We search among 9 crystals that contain sulfur for one with an elastic constant C11 of 94.1 GPa within 5.0 GPa, computing one candidate after the other with rVV10 in VASP. We start from the volume per atom of the candidates, which earlier calculations provide and the following table shows.

| candidate | structure | volume per atom (Å³) |
|---|---|---|
| Ge4Se3S | R3m | 24.074 |
| MoS2 | P6_3/mmc | 18.493 |
| WMo3S8 | P-6m2 | 18.525 |
| WS2 | R3m | 18.584 |
| Ga4TeSeS2 | P3m1 | 25.455 |
| Si2SeS3 | P-3m1 | 19.614 |
| CdPbS2 | P4/mmm | 24.449 |
| WMoSe2S2 | P-6m2 | 19.957 |
| NbWS4 | P-6m2 | 19.282 |

Earlier results on crystals that contain sulfur guide the search. In that group, crystals whose volume per atom is larger mostly have a lower elastic constant C11.

1. First we compute Si2SeS3 and find an elastic constant C11 of 170.7 GPa.
2. Since the value is too high, we choose Ge4Se3S, with a larger volume per atom of 24.074 Å³, and obtain 90.1 GPa.

The result satisfies the target 94.1 GPa, so the search ends here. It takes two runs.